For Cr2AlAs (P2_1), the biaxial strain in the (100) plane is varied until the net spin moment per atom is within 0.010 μB of 0.030 μB. The runs use PBEsol in VASP. No runs can be made at settings other than -3, -1.5, 0, +1.5 and +3 %.

Starting at -1.5 %, the result is 0.188 μB. A second run at 0 % is needed to establish the direction, since the first value is too high. It gives 0.230 μB.

The previous step went in the wrong direction, so -3 % is tried instead, with the result 0.034 μB. The run at -3 % gives 0.034 μB, which meets the target of 0.030 μB after three runs.